Finding a given band gap among crystals that contain zinc

Calculations with G0W0@PBE in VASP are used, one candidate at a time, to find which of 10 crystals that contain zinc reaches a band gap of 0.7 eV, allowing 0.1 eV. The crystal structures used here had been relaxed beforehand with r2SCAN.

The candidates are listed below together with their known mean atomic mass.

```
candidate                   mean atomic mass (u)
CsZnCl3 (cubic perovskite)                 60.93
NaZnCO3F (P-6m2)                           23.91
HfZn2SnO6 (R3)                             52.40
ZnSe (wurtzite)                            72.18
CaZn2O3 (I-4m2)                            36.47
TiZnO3 (R-3)                               32.25
ZnS (P6_3mc)                               48.72
Zn2Hg2SeS3 (P3m1)                          88.39
Zn2BeSe2S (P3m1)                           54.96
Zn2SeS (P-4m2)                             60.45
```

Among crystals that contain zinc, a higher mean atomic mass has generally gone together with a smaller band gap in earlier results, which helps to decide which candidate to try. The search opens with NaZnCO3F, for which the result is 4.5 eV. As the result is too high, the search moves to a higher mean atomic mass and takes Zn2Hg2SeS3 (88.39 u), which comes out at 0.7 eV. This meets the target of 0.7 eV within the tolerance, so this crystal is the match, after two runs.